### Selection of a crystal with a given linear thermal expansion coefficient at 300 K from crystals of space group R-3m

The task is to find, among 14 crystals of space group R-3m, one whose linear thermal expansion coefficient at 300 K equals 6.3 ×10⁻⁶/K within 0.9 ×10⁻⁶/K. Each candidate is calculated in turn with UPET at the PET-OMAD-S level.

In the following table, the Debye temperature known from earlier calculations is shown for each candidate.

```
candidate  elastic Debye temperature (K)
RbScS2                             351.2
TiTaC2                             608.9
Ba2PI                              168.2
AgBiTe2                            161.2
Hf2VB6                             736.7
TiMo2B6                            831.6
K4ZnAs2                            161.8
NaYS2                              365.7
CaMgO2                             717.8
NaYO2                              458.5
LuTlSe2                            168.4
NaYSe2                             265.1
SnPbTe2                            178.3
YSc2InN4                           627.1
```

For crystals of space group R-3m, a smaller linear thermal expansion coefficient at 300 K has mostly been found together with a higher Debye temperature in earlier results, and candidates are chosen on this basis.

The first candidate is LuTlSe2, and its linear thermal expansion coefficient at 300 K comes out as 12.3 ×10⁻⁶/K.

Since the result is too high, a higher Debye temperature is required. The candidate NaYS2 (365.7 K) gives 24.0 ×10⁻⁶/K.

The result for NaYS2 moved away from the target, contrary to the rule of thumb, so the Debye temperature is evidently not the only factor. The search is continued. Since the result is too high, a higher Debye temperature is required. The candidate TiMo2B6 (831.6 K) gives 6.5 ×10⁻⁶/K.

The search is ended here, since this crystal is the one sought. It was found after three runs.